Using PBEsol in ABINIT, we calculate the formation energy of 12 crystals of space group P-6m2 one by one until one reaches -0.496 eV/atom, within 0.070 eV/atom.

The table below lists the mean nearest-neighbour distance of each candidate, taken from earlier calculations.

```
candidate  mean nearest-neighbour distance (Å)
Nb3VN4                                   2.148
Mg3ZnSe4                                 2.558
Mg3ZnO4                                  2.011
NbAlMoC                                  2.295
TiAl2Rh                                  2.606
HfNb3N4                                  2.197
ZrHfN2                                   2.258
InAgAu2Sn                                2.787
BaAlGa                                   2.911
Mg3ZnS4                                  2.438
Mo2GeC                                   2.297
W2SiC                                    2.289
```

Earlier data on crystals of space group P-6m2 show a tendency that helps here. Those with a larger mean nearest-neighbour distance mostly also have a higher formation energy, and the next candidate is chosen accordingly. The first candidate is BaAlGa, with a formation energy of -0.343 eV/atom. Because this is too high, we try InAgAu2Sn, which has a smaller mean nearest-neighbour distance (2.787 Å), and obtain -0.129 eV/atom. Contrary to the rule of thumb, InAgAu2Sn takes the value further from the target. Clearly the mean nearest-neighbour distance is not the only factor, and we go on. Since the result lies above the target, we turn to a crystal with a smaller mean nearest-neighbour distance. This is Mg3ZnSe4, at 2.558 Å, and it gives -0.997 eV/atom. Joining the last two results by a straight line, the target falls at a mean nearest-neighbour distance of roughly 2.690 Å. Among those left, TiAl2Rh with 2.606 Å is nearest, and its result is -0.519 eV/atom. This crystal meets the target of -0.496 eV/atom, and the search stops after four runs.